### Solving for the biaxial strain in the (001) plane at which Ge3Sn2Se4S (Cm) reaches a target in-plane stress

At which biaxial strain in the (001) plane does the in-plane stress of Ge3Sn2Se4S (Cm) come to −0.9 GPa, within 0.1 GPa? We answer this with PET-OMat-S calculations in UPET. The search is limited to the settings -1, -0.5, +0.5 and +1 %.

The search begins at −0.5 %. This gives −0.4 GPa. The value so far is too high. We know that more stretching needs more tensile stress. The next setting is therefore −1 %. It gives −0.9 GPa. This is within the tolerance. The search ends.